The aim was a mean nearest-neighbour distance of 2.952 Å for TlCl (Cmcm), with a tolerance of 0.001 Å, reached by varying the biaxial strain in the (100) plane. All runs were done in VASP 6.6.1 at the PBEsol level. Runs were available for -0.5, 0, +0.5 and +1 %, and only for these.

The search began at 0 %, which gave 2.945 Å.
+0.5 % was run next and gave 2.952 Å. It lay on the side indicated by physics, since stretching a crystal usually moves its atoms apart and the value so far had been too low.
This lay close enough to 2.952 Å, and the search was ended after two runs.